We seek the strain along [0001] under uniaxial stress at which SrCaO2 (R-3m) has a mean nearest-neighbour distance of 2.497 Å, to within 0.001 Å, and we use PBE in the unnamed code to find it. The setting must come from the list -2.4, -1.2, 0, +1.2 and +2.4 %, as these are the only values at which a run is possible.

The search opens with a run at 0 %. It yields 2.485 Å. So far the value is too low. Given that stretching a crystal usually moves its atoms apart, the search turns to +2.4 %, where the calculation yields 2.497 Å. This lies within the tolerance, and the search ends after two runs.